Let's find the strain along [100] under uniaxial stress at which the minimum direct gap of PbSe (Cmcm) hits 0.70 eV, within 0.01 eV. We use VASP with rev-vdW-DF2 for each run. The settings we can run are -1.2, 0, +1.2 and +2.4 %, and those are the only ones available to us.

Starting at 0 %, we get 0.74 eV. The result is too high, and we need a second point to know which way to move. At -1.2 % we get 0.70 eV. That is within the tolerance, and the search stops after two runs.